# The band gap of CdSnO2 (P4mm) as a function of pressure: work so far

Using PBEsol+D3 in PySCF, we search for the pressure that brings the band gap of CdSnO2 (P4mm) to 0.38 eV, accepting any result within 0.01 eV. We did not relax the structures with the same method. They had been relaxed with PBE+D3(BJ) before these calculations. The calculations can be done at 0, 0.5, 1 and 2 GPa and at no other settings.

Our first calculation was done at 2 GPa. It gives 0.20 eV. The first run already used the setting at the end of the range, and its value came out too low. Only settings on one side remain, so the next run used 0.5 GPa, which gave 0.32 eV.

A straight line through the last two runs reaches the target at about -0.25 GPa. The nearest setting available is 0 GPa, and it gives 0.38 eV. The value is within the tolerance, and we stopped the search at this point, after three runs in total.